Which of 15 films that contain aluminium has an electron affinity of 4.200 eV, within 0.040 eV? We calculate the electron affinity one candidate at a time with r2SCAN in VASP. The candidates and their band gap, as obtained in earlier calculations, are:

| candidate | crystal structure | film | band gap (eV) |
|---|---|---|---|
| AlP(110) | zinc blende | 17.4 Å | 1.5 |
| AlSb(110) | zinc blende | 10.9 Å | 0.8 |
| Al5As3P2(100) | I-4m2 | 7.9 Å | 1.6 |
| AlGa3InP5(11-20) | R3m | 3.9 Å | 2.3 |
| GaAlSb2(010) | Pmc2_1 | 22.5 Å | 0.8 |
| Al2GaIn2P5(11-20) | R3m | 8.0 Å | 1.7 |
| Al4SbAsP2(11-20) | R3m | 10.1 Å | 0.7 |
| AlGa3P2N2(010) | Cm | 5.3 Å | 1.2 |
| Al3As2P(11-20) | P3m1 | 7.9 Å | 1.6 |
| AlInO3(11-20) | R3m | 9.7 Å | 1.9 |
| AlIn2P2N(11-20) | P3m1 | 5.8 Å | 0.9 |
| Al2Se3(010) | Cc | 6.7 Å | 2.6 |
| InAlN2(11-20) | P3m1 | 5.0 Å | 0.9 |
| Al2GaAsP2(11-20) | P3m1 | 5.9 Å | 0.7 |
| AlInBSb3(010) | Cm | 6.2 Å | 0.3 |

Among films that contain aluminium, previous calculations indicate that those with a larger band gap tend to have a smaller electron affinity. The search uses this trend. For AlP(110), the first candidate, the electron affinity comes out as 4.445 eV. Too high: the next candidate needs a larger band gap. Al2GaIn2P5(11-20), at 1.7 eV, yields 4.007 eV. The value is too low. Next comes Al5As3P2(100), with a smaller band gap of 1.6 eV, giving 4.194 eV. This is the crystal sought, and the search ends after three runs.